At which strain along [100] under uniaxial stress does the transverse strain of MnZn2Te3 (Imm2) reach 0.242 %? A deviation of 0.050 % is allowed. The runs use PBE in the unnamed plane-wave code. The settings at which a calculation may be performed are restricted to -1.6, -0.8, +0.8 and +1.6 %.

A first calculation at -1.6 % gives 0.458 %. So far the result was too high. It is known that a crystal that is stretched in one direction usually shrinks across it. That pointed to +0.8 % as the next setting. The run gave -0.231 %. A linear estimate from the last two runs points to about -0.85 %. The run at -0.8 % is the nearest possible. Its value is 0.230 %. The target is met within the tolerance. That ends the search after three runs.